Which of the crystals of space group Pm has the maximum zone-centre phonon frequency without LO shift we want

Take 13 crystals of space group Pm. We're looking for a maximum zone-centre phonon frequency without LO shift of 563.93 cm⁻¹, to within 20.00 cm⁻¹. We compute one candidate at a time, with MACE-MPA-0 in MACE 0.3.16.

Here is what earlier calculations give for the mean nearest-neighbour distance of each candidate.

| candidate | mean nearest-neighbour distance (Å) |
|---|---|
| ZrSiGeN4 | 1.826 |
| Ni3PdPt4Si8 | 2.362 |
| YAl3O6 | 1.861 |
| InB3Sb2P2 | 2.089 |
| Ga3In3Sb2As4 | 2.581 |
| TaNb3P4 | 2.438 |
| CoPtIr2Si4 | 2.377 |
| Mg3Hg5O8 | 2.097 |
| CuAg2Sn | 2.840 |
| ScGa3In4N8 | 2.033 |
| AlGa2InBi2As2 | 2.593 |
| La8Te3Se3N4 | 2.645 |
| In3AsPN | 2.378 |

In crystals of space group Pm, earlier results link the two the other way round. A larger mean nearest-neighbour distance mostly means a lower maximum zone-centre phonon frequency without LO shift. We let that steer the choice.

Start with La8Te3Se3N4. It comes out at 442.53 cm⁻¹.

That's below the target. We go for a smaller mean nearest-neighbour distance: In3AsPN, with 2.378 Å. Result: 450.76 cm⁻¹.

Below target. Next is InB3Sb2P2, whose mean nearest-neighbour distance is smaller, at 2.089 Å. We get 564.36 cm⁻¹.

That is close enough to 563.93 cm⁻¹. We are done after three runs.